One at a time, candidates from 10 crystals of space group Pmm2 that contain sulfur are calculated with revPBE in SIESTA, until one shows a lattice parameter b of 4.40 Å within 0.07 Å. Already available for all candidates is the mean atomic mass, listed here:

```
candidate  mean atomic mass (u)
KScTeS                       61
Ta3NbS10                     68
Pb2SeS                      131
CdHgSeS                     106
CdSnSeS                      86
KAlTeS                       56
KInTeS                       78
Sn2SeS                       87
MgCdSeS                      62
CaCdSeS                      66
```

The choice is guided by a trend seen in earlier results for crystals of space group Pmm2 that contain sulfur: those with a higher mean atomic mass mostly show a larger lattice parameter b.

First, Ta3NbS10 is calculated. Its lattice parameter b is 4.87 Å. Since the value is too high, the search turns to a lower mean atomic mass, choosing KAlTeS (56 u). It gives 4.34 Å. That matches the target of 4.40 Å, and the search stops with this crystal.